For CoNi4Si10 (Immm), we want a mean nearest-neighbour distance of 2.2964 Å (within 0.0020 Å) and ask which biaxial strain in the (001) plane gives it. Calculations with PBEsol in VASP were used to find out. The calculations could be done at -2.4, -1.2, 0, +1.2 and +2.4 % only.

The run at 0 % comes out at 2.3056 Å. Since stretching a crystal usually moves its atoms apart and our value was too high, it made sense to try −1.2 % next. That run gave 2.2971 Å. This is close enough to 2.2964 Å, and we are done after two runs.